Out of 10 films with (100) faces, one with an electron affinity of 3.59 eV is wanted, within 0.10 eV. The electron affinity of each candidate is calculated separately, with vdW-DF-cx in SIESTA. The structures used here come from an earlier relaxation with PBE.

For each candidate, the band gap has been calculated before. These values are collected in the table below.

| candidate | crystal structure | film | band gap (eV) |
|---|---|---|---|
| HfO2(100) | P4_2/nmc | 14.4 Å | 3.9 |
| Pb5Te4Se(100) | C2/m | 19.8 Å | 0.8 |
| In3SbAsP(100) | Imm2 | 8.9 Å | 0.6 |
| Al4InSb5(100) | Imm2 | 4.5 Å | 1.5 |
| In4SeS5(100) | C2 | 14.6 Å | 0.5 |
| GeSnO4(100) | Cmmm | 9.8 Å | 0.5 |
| ZrTiO4(100) | P-42_1m | 9.5 Å | 2.9 |
| SiGe(100) | Pmma | 7.9 Å, H-capped | 1.4 |
| In3AsP2(100) | I-4m2 | 4.3 Å | 1.7 |
| BaClF(100) | P4/nmm | 11.1 Å | 5.6 |

The selection is guided by a trend seen in earlier results for films with (100) faces: a larger band gap mostly comes with a smaller electron affinity. We start with In3AsP2(100), which gives 3.45 eV. The result is below the target. We therefore move to a crystal with a smaller band gap, namely Al4InSb5(100) (1.5 eV), which gives 3.53 eV. This crystal meets the requirement, and the search ends here.